Which of the point defects in crystals that contain cadmium comes closest to the wanted change in volume per atom

Which of 13 point defects in crystals that contain cadmium has a change in volume per atom of −1.93 %, within 0.10 %? The change in volume per atom is calculated with HSE06 in the unnamed plane-wave code, one candidate at a time. Earlier calculations provide the following distance to the site's neighbours for the candidates.

```
candidate   crystal structure                      defect  mean distance to neighbours (Å)
CdP2                   Pna2_1  Hg-doped, cell of 24 atoms                            2.586
CdS                  wurtzite  Ca-doped, cell of 36 atoms                            2.689
CdGeAs2                 I-42d  Zn-doped, cell of 40 atoms                            2.516
CdTe                 wurtzite  Hg-doped, cell of 36 atoms                            2.844
CdO                 rock salt   S-doped, cell of 32 atoms                            2.524
CdSe                 wurtzite                    4.17% Zn                            2.500
BeCdGe2P4                 I-4  Cu-doped, cell of 40 atoms                            2.284
AlCdBiTe                  R3m   P-doped, cell of 28 atoms                            2.466
CdHg2Se2S              Cmc2_1  As-doped, cell of 36 atoms                            2.589
CdSiP2                  I-42d  Ge-doped, cell of 40 atoms                            2.598
Zn3Cd2Se4S                R3m  In-doped, cell of 40 atoms                            2.594
BeCd3S4                 P-43m  Se-doped, cell of 32 atoms                            2.285
Ga4CdSb4Se                R3m  Bi-doped, cell of 40 atoms                            2.767
```

Earlier results for point defects in crystals that contain cadmium show that those with a larger distance to the site's neighbours mostly have a larger change in volume per atom. This guides the choice. The search starts with Ca-doped CdS, which gives 1.12 %. The value lies above the target. Next comes Se-doped BeCd3S4, which has a smaller distance to the site's neighbours, namely 2.285 Å, and gives 0.88 %. The result exceeds the target. The next candidate should have a smaller distance to the site's neighbours, and Cu-doped BeCdGe2P4, at 2.284 Å, is chosen. It yields −1.91 %. The search is complete. This crystal is the one that was looked for.